# Finding the pressure at which Pd (fcc) reaches a target transverse speed of sound

This section seeks the pressure that brings the transverse speed of sound of Pd (fcc) to 1.703 km/s, within 0.010 km/s. The calculations are done with PET-OMAD-S in UPET. Within this work, runs are possible at 0, 2, 4, 6 and 8 GPa and at no other settings.

Starting at 0 GPa, the calculation gives 1.631 km/s. Because the opening run already used the outermost setting and came out too low, the search could move in one direction only. The next run used 4 GPa, with the result 1.754 km/s.

From a straight line through the last two points, about 2.3 GPa should reach the target. Running at the nearest setting, 2 GPa, gives 1.697 km/s. With this value inside the tolerance, the search is complete after three runs.